The volume per atom of Ta2AsP (P-6m2) as a function of strain along [11-20] under uniaxial stress

At which strain along [11-20] under uniaxial stress does the volume per atom of Ta2AsP (P-6m2) reach 16.935 Å³, within 0.010 Å³? I answer this question with calculations using SevenNet-0 in SevenNet. Calculations are available only at the following settings: 0, +1, +2 and +3 %.

The run at 0 %, with which I began, gives 16.732 Å³. The value so far is too low. Since stretching a crystal usually gives it more volume, I move to +2 %, which gives 16.867 Å³.

From the last two runs, a linear estimate puts the target at roughly +3.0 %. At +3 %, the nearest available setting, the result is 16.934 Å³. The result falls within the tolerance, and three runs were enough to reach it.